Finding the biaxial strain in the plane normal to [001] that gives MgS (rock salt) a wanted pressure

Question: at what biaxial strain in the plane normal to [001] is the pressure of MgS (rock salt) equal to 5.4 GPa, within 0.8 GPa? Method: r2SCAN calculations with the unnamed code. Only the settings -4.72, -4.53, -2.2 and +3.66 % are available for runs.

The first run, at −4.72 %, gives 7.3 GPa. The current value is too high. Since stretching a crystal lowers the pressure in it, we choose −4.53 %, and the result is 6.9 GPa.

That step went the right way but not far enough, so we go on to −2.2 %. It gives 2.9 GPa. Neither −4.53 % nor −2.2 % lands within the tolerance, although their results lie on either side of 5.4 GPa. Of the two, −4.53 % comes closest, with 6.9 GPa. Linear interpolation suggests the target would be met at about −3.66 %.